The question here is which of 11 films with (100) faces has an ionisation energy of 3.2 eV, within 0.1 eV. The ionisation energy is calculated one candidate at a time with PBE in GPAW. For each candidate, the band gap is already known from previous calculations. The values are:

| candidate | crystal structure | film | band gap (eV) |
|---|---|---|---|
| Si2Ge(100) | I-4m2 | 3.9 Å, H-capped | 2.081 |
| ZnAs(100) | Pbca | 8.6 Å | 0.794 |
| CsLiBr2(100) | P4/nmm | 7.8 Å | 4.069 |
| Sc5AlN6(100) | C2/m | 9.4 Å | 0.669 |
| SrTiO3(100) | I4/mcm | 5.6 Å | 3.082 |
| GaCuS2(100) | Pmn2_1 | 3.8 Å | 1.125 |
| Sn2SeS(100) | Pmn2_1 | 8.2 Å | 0.953 |
| KMgSb(100) | P4/nmm | 19.4 Å | 1.033 |
| Zn4CdTe4S(100) | Imm2 | 4.3 Å | 2.506 |
| ZnHg2Te3(100) | Imm2 | 9.1 Å | 0.891 |
| NaLaTi2O6(100) | I-42m | 10.9 Å | 2.487 |

Since earlier results for films with (100) faces show that a larger band gap mostly goes with a higher ionisation energy, the band gap serves as a guide in this search. We start with SrTiO3(100), which gives 5.5 eV. The result lies above the target. We therefore move to a smaller band gap and calculate ZnAs(100) (0.794 eV), which yields 5.0 eV. This is too high, so a crystal with a smaller band gap is next: Sc5AlN6(100), whose band gap is 0.669 eV. It gives 3.3 eV. It matches the target of 3.2 eV within the tolerance, and the search stops after three runs.